The aim is to find the strain along [100] under uniaxial stress that brings the band gap of SrHfO3 (I4/mcm) to 3.932 eV with a tolerance of 0.007 eV. Calculations are carried out at the WC level in GPAW. The crystal structures had previously been relaxed with PBE. The search is restricted to the discrete settings 0, +0.75, +1.5 and +2.25 %.

The first calculation, at 0 %, gives 3.979 eV. With the extreme setting yielding an excessive value in the first run, the remaining candidates all lie on a single side. The subsequent calculation at +0.75 % returns 3.935 eV. The result agrees with 3.932 eV to within the tolerance, so the search ends here, after two runs in total.